The question addressed was which of 9 films with (010) faces would have a minimum direct gap of 2.578 eV with a tolerance of 0.100 eV. Calculations with PBE in the unnamed plane-wave code were performed on one candidate at a time.

For each candidate, the mean nearest-neighbour distance obtained in earlier calculations is listed in the table that follows.

| candidate | crystal structure | film | mean nearest-neighbour distance (Å) |
|---|---|---|---|
| HfTiO4(010) | P2/c | 11.2 Å | 1.892 |
| YTaPb2O6(010) | Amm2 | 9.3 Å | 2.061 |
| LiInSe2(010) | Pna2_1 | 4.3 Å | 2.503 |
| MgZn2O3(010) | Imm2 | 14.7 Å | 1.959 |
| YSc3Ga2In3N9(010) | – | 7 Å, Ga at the surface | 2.207 |
| MgWO4(010) | P2/c | 5.8 Å | 1.852 |
| HfSnO4(010) | Cmmm | 13.8 Å | 2.036 |
| SnPb4Te2S3(010) | I4mm | 9.3 Å | 2.885 |
| AlBN2(010) | Pmc2_1 | 15.1 Å | 1.665 |

Among films with (010) faces, a larger mean nearest-neighbour distance had been found mostly to go with a smaller minimum direct gap in earlier results. The search made use of this trend.

1. Starting with LiInSe2(010), the calculation gave 2.248 eV.
2. As the value fell short of the target, the next candidate was YTaPb2O6(010), whose mean nearest-neighbour distance was smaller at 2.061 Å. The result was 2.583 eV.

The crystal was therefore the one sought, and the search concluded.